### A crystal with a target formation energy among crystals that contain vanadium

The target is a formation energy of −1.186 eV/atom, within 0.100 eV/atom, among 12 crystals that contain vanadium. Each candidate's formation energy is calculated in turn with PBEsol in SIESTA. The volume per atom for each candidate, from earlier calculations:

```
candidate  structure  volume per atom (Å³)
HfV3O8          C2/m                 10.33
V2N           rutile                 10.48
V2Pd          P4/nmm                 13.56
ZrVN2           R-3m                 10.16
TiVO4           Cmmm                 10.04
TaV2W3          Cmmm                 15.18
VO2           rutile                  9.63
VGaO4           Cmmm                  9.95
V3In3N8           Pm                 14.68
Ba2VInO6      P4/mmm                 13.59
TiVC2           Imma                  9.33
V2S5          I4/mmm                 28.36
```

Earlier results for crystals that contain vanadium point to a rule that holds for most of them: a larger volume per atom goes with a higher formation energy. The candidates were picked on that basis.

V2S5 comes first. The calculation gives −0.461 eV/atom.

Too high. I moved to a smaller volume per atom with TaV2W3 (15.18 Å³), which gives −0.055 eV/atom.

Contrary to expectation from volume per atom, the result for TaV2W3 lies further from the target. The search continues with another candidate. Since the value is too high, the next choice is VO2, whose volume per atom is smaller at 9.63 Å³. The result is −2.532 eV/atom.

The linear estimate from the last two results is a volume per atom of about 12.65 Å³. The closest remaining candidate is V2Pd, at 13.56 Å³, giving −0.196 eV/atom.

A straight line through the last two results puts the target at a volume per atom of about 11.89 Å³. Of those left, V2N comes nearest (10.48 Å³), and it gives −1.189 eV/atom.

So this crystal is the one that was wanted, and no further candidates need to be checked.